In this example we search 12 crystals of space group Pmm2 for one with a volume per atom of 29.561 Å³, within 0.200 Å³. Each candidate's volume per atom is calculated in turn with Stillinger-Weber in LAMMPS.

Before we start, here is the mean atomic mass of each candidate, which is known in advance.

\begin{tabular}{lr}
\hline
candidate & mean atomic mass (u) \\
\hline
Cd3TeSeS & 95.98 \\
Cd4TeSe3 & 101.77 \\
Zn2Cd2SeS3 & 66.34 \\
Zn2Cd2TeSe3 & 90.01 \\
Cd2Hg2SeS3 & 100.14 \\
ZnHgSeS & 94.25 \\
Zn2Cd2Te2SeS & 90.23 \\
Zn4TeSe3 & 78.25 \\
ZnHgTeSe & 118.14 \\
Hg4TeSe3 & 145.86 \\
Zn2Hg2SeS3 & 88.39 \\
Zn3CdTeSe2S & 78.27 \\
\hline
\end{tabular}

We can use earlier results for crystals of space group Pmm2 here: those with a higher mean atomic mass mostly have a larger volume per atom, so this guides the choice.

We begin with Zn4TeSe3, which gives a volume per atom of 24.273 Å³.

We are below the target, so we go to Hg4TeSe3, whose mean atomic mass is higher at 145.86 u. This gives 29.456 Å³.

That falls within the tolerance, so the search among the crystals is complete.